Which of these 15 crystals of three elements has a maximum zone-centre phonon frequency without LO shift of 691 cm⁻¹, give or take 20 cm⁻¹? We work through them one by one with PBEsol runs in VASP.

Below is the volume per atom per candidate, as found in earlier calculations.

| candidate | volume per atom (Å³) |
|---|---|
| Sc4AlN5 (R-3m) | 10.62 |
| Al2CdTe4 (P-42m) | 31.72 |
| MgZn3Se4 (I-42m) | 23.32 |
| Hf2TaC3 (P-3m1) | 11.74 |
| WMoSi4 (Cmme) | 13.33 |
| Ta2WN3 (P-62m) | 11.09 |
| HfInCu2 (Heusler) | 15.71 |
| WMo3N4 (P-6m2) | 9.89 |
| MgZnO2 (P-4m2) | 11.85 |
| AlSb2As3 (P3m1) | 28.87 |
| Zn3CdTe4 (P3m1) | 29.46 |
| NaAsF6 (R-3) | 12.70 |
| LiYO2 (P6_3/mmc) | 14.82 |
| KMgF3 (cubic perovskite) | 12.65 |
| TiWN (Pmn2_1) | 11.84 |

Among crystals of three elements, a larger volume per atom mostly goes with a lower maximum zone-centre phonon frequency without LO shift in earlier results. We use that to guide the choice. We started with AlSb2As3. Its maximum zone-centre phonon frequency without LO shift comes out at 378 cm⁻¹. Too low, so we chose HfInCu2, with a smaller volume per atom of 15.71 Å³. It gives 176 cm⁻¹. The result for HfInCu2 goes against the guide, so there is more at play than volume per atom. We keep going. With the result too low, we turn to Sc4AlN5, which has a smaller volume per atom (10.62 Å³). Result: 689 cm⁻¹. That matches 691 cm⁻¹ within the tolerance, so this is our crystal.